The volume per atom of CdCuPb2O4 (P4/mmm) is calculated at several values of pressure with PBE in the unnamed plane-wave code, until it reaches 16.82 Å³ to within 0.07 Å³. Results can only be obtained for 0, 1.5, 3 and 6 GPa.

The initial calculation, at 0 GPa, returns 17.20 Å³. At this stage the result is too high. It is known that pressure lowers the volume per atom, so the search moved to 3 GPa, which gave 16.49 Å³. The last two runs, joined by a straight line, reach the target at approximately 1.6 GPa. The next run is therefore at 1.5 GPa, which gives 16.83 Å³. The result is within the tolerance, and no further runs are needed.